For GaAlN2 (P3m1), the aim is a density of 4.685 g/cm³ within 0.007 g/cm³, reached by varying the biaxial strain in the (0001) plane. The runs use PET-OMat-S in UPET. Runs can be carried out at -1.5, -1, -0.5 and 0 %, and at no other setting.

The first run, at −1.5 %, gives 4.739 g/cm³. Physical reasoning fixes the next step. The present value is too high, and stretching a crystal usually lowers its density, so the search continues with −1 %, giving 4.702 g/cm³. Because the previous step fell short, the setting is advanced to 0 %. The result is 4.629 g/cm³. The target lies between the results at −1 % and 0 %, so the next run is made at −0.5 %, between them. It gives 4.665 g/cm³. The search concludes without success. The target of 4.685 g/cm³ lies between the values for the adjacent settings −1 % and −0.5 %, and both miss it by more than the tolerance. The closer value, 4.702 g/cm³, belongs to −1 %. A linear estimate puts the required setting at about −0.77 %.